To find out which strain along [1-100] under uniaxial stress brought the transverse strain of ScInN2 (P3m1) to -0.430 % (within 0.080 %), I did a series of calculations in VASP with PBEsol. I was limited to runs at -2, -1, +1 and +2 %, so no intermediate settings were tried.

I started at +2 %, which gave -0.805 %.
The result so far was too low, and a crystal that is stretched in one direction usually shrinks across it. That pointed to -1 % as the next setting, which gave 0.391 %.
From a linear estimate based on the last two runs, the target lay at about +1.1 %. I used +1 %, the nearest setting available, and got -0.398 %.
With that run inside the tolerance, the search was complete after three runs.